The aim is to find the biaxial strain in the (001) plane at which Na2Li3F5 (I4/mmm) has a volume per atom of 10.5 Å³, within 0.1 Å³. Method: PET-MAD-S 1.6 in UPET 0.3.1. The search is limited to -3, -1.5, 0, +1.5 and +3 %, as runs at other settings are not possible.

First run: 0 %, result 10.0 Å³. The value so far is too low. Since stretching a crystal usually gives it more volume, the next setting is +1.5 %. It gives 10.2 Å³. A straight line through the two latest runs points to about +3.8 %. The run at +3 %, closest to it, gives 10.4 Å³. This is within the tolerance of the target, so the search ends.